We looked for a crystal among 9 crystals of space group P4/mmm whose shear modulus is 26.4 GPa, within 3.0 GPa, calculating one candidate at a time using PBE in the unnamed plane-wave code.

Below, each candidate is listed with its mean nearest-neighbour distance as found in earlier calculations.

```
candidate,mean nearest-neighbour distance (Å)
NaLiSc2Te4,2.93
Ba2SrHf3O9,2.26
BaMg4Si3,2.78
KScNb2O6,2.15
HfAl2PbO6,2.00
FeNi4Ir2Ge,2.54
Ba2GaSbO6,2.17
NaSc2HgTe4,3.01
CoAu,2.73
```

Among crystals of space group P4/mmm, a larger mean nearest-neighbour distance has mostly gone with a lower shear modulus in earlier results, and the search uses this.

First in line is KScNb2O6. Its shear modulus is 47.5 GPa. Above the target, so the search turns to a larger mean nearest-neighbour distance. For Ba2SrHf3O9, with a mean nearest-neighbour distance of 2.26 Å, the result is 97.3 GPa. Here Ba2SrHf3O9 moved the result away from the target, against expectation from the rule of thumb. The mean nearest-neighbour distance alone does not settle it, and we go on. Since the value is too high, the next candidate should have a larger mean nearest-neighbour distance. That is NaSc2HgTe4, at 3.01 Å, and it yields 21.6 GPa. A straight-line estimate through the last two results lands at a mean nearest-neighbour distance of about 2.96 Å. Since NaLiSc2Te4, at 2.93 Å, is closest among the rest, it was run next and gave 25.3 GPa. This crystal is the one we were looking for, so the search stops here.